Screening the maximum zone-centre phonon frequency without LO shift of crystals that contain lead

To find a crystal with a maximum zone-centre phonon frequency without LO shift of 229 cm⁻¹ within 30 cm⁻¹ among 11 crystals that contain lead, candidates are calculated one after another with PBEsol in VASP 6.6.1. The mean atomic mass of each candidate is already known and listed below.

```json
[
  {"candidate": "Pb2TeSe", "structure": "R-3m", "mean atomic mass (u)": 155},
  {"candidate": "BaPtPb", "structure": "P-6m2", "mean atomic mass (u)": 180},
  {"candidate": "SnPb3Te4", "structure": "Pm-3m", "mean atomic mass (u)": 156},
  {"candidate": "Cs2VPbI6", "structure": "Fm-3m", "mean atomic mass (u)": 129},
  {"candidate": "LaPb2", "structure": "P6/mmm", "mean atomic mass (u)": 184},
  {"candidate": "Sr2HfPbO6", "structure": "P4/mmm", "mean atomic mass (u)": 66},
  {"candidate": "ZnPbSe2", "structure": "P3m1", "mean atomic mass (u)": 108},
  {"candidate": "SnPbTeSe", "structure": "R3m", "mean atomic mass (u)": 133},
  {"candidate": "SnPb2Te2Se", "structure": "Imm2", "mean atomic mass (u)": 145},
  {"candidate": "HgPb2TeO6", "structure": "Fm-3m", "mean atomic mass (u)": 84},
  {"candidate": "ZnPb2SeS2", "structure": "P3m1", "mean atomic mass (u)": 104}
]
```

Among crystals that contain lead, a higher mean atomic mass mostly goes with a lower maximum zone-centre phonon frequency without LO shift, according to earlier results. The search uses this trend to pick the next candidate. The first candidate is SnPb2Te2Se, with a maximum zone-centre phonon frequency without LO shift of 116 cm⁻¹. The value is too low, which points to a lower mean atomic mass. The next candidate, Cs2VPbI6 at 129 u, gives 179 cm⁻¹. A straight line through the last two results puts the target at a mean atomic mass of about 116 u. Of the remaining candidates, ZnPbSe2 comes nearest with 108 u and gives 209 cm⁻¹. This crystal is the one sought, which ends the search after three runs.